Which of 10 crystals that contain lead has a maximum zone-centre phonon frequency without LO shift of 255.2 cm⁻¹, within 20.0 cm⁻¹? The maximum zone-centre phonon frequency without LO shift is calculated with PBE in GPAW, one candidate at a time. Each candidate's bulk modulus is available from earlier work, summarised here:

| candidate | bulk modulus (GPa) |
|---|---|
| GePb3 (P-4m2) | 30 |
| Ge7Pb (Pmm2) | 52 |
| SrSn2PbO6 (Fm-3m) | 147 |
| CdPbTe2 (R-3m) | 43 |
| CsPbF3 (cubic perovskite) | 39 |
| SnPbTe2 (R-3m) | 39 |
| La2TiPbO6 (R-3) | 93 |
| Ge3Pb (Cmcm) | 45 |
| Si2Ge3Pb (I-4m2) | 56 |
| Ca2PbF6 (P-3m1) | 72 |

Among crystals that contain lead, a higher bulk modulus has mostly gone with a higher maximum zone-centre phonon frequency without LO shift in earlier results. That is used here to pick candidates. For the first candidate, SrSn2PbO6, the calculated maximum zone-centre phonon frequency without LO shift is 768.8 cm⁻¹. The result is above the target. Moving to a lower bulk modulus, we try Si2Ge3Pb (56 GPa), which gives 360.1 cm⁻¹. Joining the last two results with a straight line suggests a bulk modulus near 33 GPa. Among those left, GePb3 is nearest with 30 GPa. It comes out at 160.1 cm⁻¹. Using a linear estimate, a bulk modulus of about 42 GPa should hit the target. The best match left is CdPbTe2, with 43 GPa, and its result is 106.7 cm⁻¹. Against the rule of thumb, CdPbTe2 took the result further from the target. Clearly bulk modulus is not the whole story, and we continue. Since the value falls short, we turn to Ge7Pb, with a higher bulk modulus of 52 GPa. The result is 264.8 cm⁻¹. That is a match, which ends the search after five runs.